A screen of crystals of space group C222 for a given density

This record asks which of 9 crystals of space group C222 has a density of 4.070 g/cm³, to within 0.200 g/cm³. The density is calculated for one candidate at a time with r2SCAN in GPAW. The mean atomic mass of each candidate is already known and is listed below.

```json
[
  {"candidate": "ZrTi3S8", "mean atomic mass (u)": 41},
  {"candidate": "Ti2Al6Mo", "mean atomic mass (u)": 39},
  {"candidate": "YNb2V4Sn6", "mean atomic mass (u)": 92},
  {"candidate": "ZrTi3O8", "mean atomic mass (u)": 30},
  {"candidate": "HfTa2Ge6", "mean atomic mass (u)": 108},
  {"candidate": "ZrTi3Se8", "mean atomic mass (u)": 72},
  {"candidate": "W2MoSi6", "mean atomic mass (u)": 70},
  {"candidate": "GaInSb2", "mean atomic mass (u)": 107},
  {"candidate": "Al8Cu3Ir", "mean atomic mass (u)": 50}
]
```

Earlier results for crystals of space group C222 show that those with a higher mean atomic mass mostly have a higher density, and this guided the choice of candidates.

Al8Cu3Ir is calculated first and gives 5.583 g/cm³. Too high. Moving to a lower mean atomic mass, the search takes ZrTi3O8, at 30 u, which returns 4.131 g/cm³. The result lies within the tolerance, which makes this the crystal being looked for.